For ZrHf5N6 (C2/m) I look for the biaxial strain in the (001) plane that brings the density to 13.12 g/cm³ within 0.02 g/cm³. The runs are PBEsol calculations done in VASP. For this question I am restricted to runs at -3, -2, -1 and 0 %.

The first run, at 0 %, gives 12.96 g/cm³. With the value too low at this point, I use the fact that stretching a crystal usually lowers its density. Accordingly I run -1 % next, which gives 13.11 g/cm³. This run settles the question. The setting -1 % gives 13.11 g/cm³.